Using PET-MAD-S 1.6 in UPET, we search for the biaxial strain in the (0001) plane that gives GeSn (R-3m) a volume per atom of 30.25 Å³, within a tolerance of 0.06 Å³. Calculations can be done at 0, +1, +2 and +3 % and at no other settings.

We start at 0 % and get 29.46 Å³. So far the result is too low. We know that stretching a crystal usually gives it more volume. That points us to +1 %, and this run gives 29.83 Å³. A linear estimate from the last two points puts the target near +2.1 %, so we run at +2 %, the closest setting, and get 30.21 Å³. That is within the tolerance, so the search ends here after three runs.

For reference, every run from this section is collected in the following table, from first to last.

| strain (%) | volume per atom (Å³) |
|---|---|
| 0 | 29.46 |
| 1 | 29.83 |
| 2 | 30.21 |